The task was to find a crystal with a band gap of 1.307 eV, within 0.200 eV, among 16 crystals that contain bromine. Calculations used TPSS in Quantum ESPRESSO 7.5, one crystal after another. We did not relax the structures here. That had been done earlier with PBEsol.

For each candidate, the mean atomic mass was known in advance. The table gives it.

| candidate | mean atomic mass (u) |
|---|---|
| LiBr (CsCl type) | 43.42 |
| AgBr (rock salt) | 93.89 |
| BaBrF (P4/nmm) | 78.74 |
| K3BrCl2 (P-3m1) | 44.68 |
| Cs6BrCl5 (Cmmm) | 87.88 |
| RbBr2Cl (P4/mmm) | 70.18 |
| Rb5Br2Cl3 (Immm) | 69.35 |
| LiBr (rock salt) | 43.42 |
| Rb3BrCl2 (P-3m1) | 67.87 |
| RbIBr2 (P4/mmm) | 93.04 |
| Na3BrCl2 (P-3m1) | 36.63 |
| CuBr (wurtzite) | 71.72 |
| Li4Br3Cl (Pm-3m) | 37.87 |
| Cs2IBr (P4/mmm) | 118.16 |
| Li4BrCl3 (Pm-3m) | 26.75 |
| KAgBr2 (P4/mmm) | 76.69 |

We relied on a trend seen in crystals that contain bromine. Where the mean atomic mass was higher, the band gap was mostly smaller. The next candidate was picked on that basis. LiBr (rock salt) was calculated first. The band gap was 5.321 eV. That was too high. So a crystal with a higher mean atomic mass came next: AgBr, with 93.89 u. It gave 0.794 eV. Fitting a straight line to the last two results gave a mean atomic mass of about 88.17 u. The next run was on Cs6BrCl5, with 87.88 u. The value was 5.202 eV. A linear estimate placed the target at a mean atomic mass of about 93.19 u. Among the remaining crystals, RbIBr2 was closest at 93.04 u. It came out at 1.320 eV. This was the one. It met the target of 1.307 eV, and the search ended after four runs.